Picking one of the crystals of three elements by its volume per atom

The task is to find, among 12 crystals of three elements, a crystal with a volume per atom of 10.220 Å³ give or take 0.200 Å³. We work through the candidates one by one, using MACE-MPA-0 in MACE 0.3.16. For every candidate, the mean atomic mass is known in advance and listed below.

```
candidate             mean atomic mass (u)
ZrHfO4 (I4_1md)                         56
NbCr2Si6 (C222)                         41
TiNbO4 (R-3m)                           34
HfNb3O8 (R-3m)                          49
MnPd2As (Heusler)                       86
GaInN2 (P-6m2)                          53
Cd5CuO6 (P31m)                          60
Hf3Nb2Al3 (P6_3/mcm)                   100
TlCuO2 (P-4m2)                          75
HfTa3Si4 (Pm)                          104
NbIrSi (Pnma)                          104
Al3Cu3Pt2 (P-6m2)                       83
```

We can use what earlier results tell us about crystals of three elements. In these, the ones with a higher mean atomic mass mostly also have a larger volume per atom, and this steers the search.

The first candidate is NbCr2Si6, and its volume per atom comes out at 12.951 Å³.

That is too high, so next we take a crystal with a lower mean atomic mass: TiNbO4, whose mean atomic mass is 34 u. It gives 10.193 Å³.

That makes this crystal the one we wanted, and the search is done.